The search seeks, among 11 crystals that contain gallium, one with a formation energy of -1.02 eV/atom to within 0.08 eV/atom, calculating each candidate in turn with MACE-MPA-0+D3(BJ) in MACE 0.3.16.

From earlier calculations, the candidates have the following volumes per atom.

| candidate | structure | volume per atom (Å³) |
|---|---|---|
| GaIn3Te2S2 | P3m1 | 29.6 |
| Ga2O3 | R-3 | 10.2 |
| Sc2GaInS6 | P-3m1 | 22.0 |
| ScGaO3 | R3c | 10.7 |
| ScGa2InO6 | Cm | 11.9 |
| GaInSe2 | P3m1 | 27.3 |
| Al4GaIn5P10 | Pm | 22.9 |
| Ga8AsP7 | Cm | 20.5 |
| Ca2TaGaN4 | P4mm | 13.8 |
| Al5Ga3As8 | P3m1 | 22.9 |
| Ga2In2Te3S | R3m | 29.4 |

Among crystals that contain gallium, a larger volume per atom has mostly gone with a higher formation energy in earlier results. The choice of candidates follows this rule. Calculation begins with GaIn3Te2S2, whose formation energy is -0.39 eV/atom. Too high, so the search turns to a smaller volume per atom, choosing Al4GaIn5P10 (22.9 Å³), which gives -0.33 eV/atom. Al4GaIn5P10 moves the result away from the target, so more than volume per atom matters. To lower the result, Ga8AsP7, with a smaller volume per atom of 20.5 Å³, is calculated next: -0.40 eV/atom. The value is too high. Ca2TaGaN4 is calculated next, because its volume per atom of 13.8 Å³ is smaller. The result is -1.06 eV/atom. It is thus the crystal sought, found after four runs.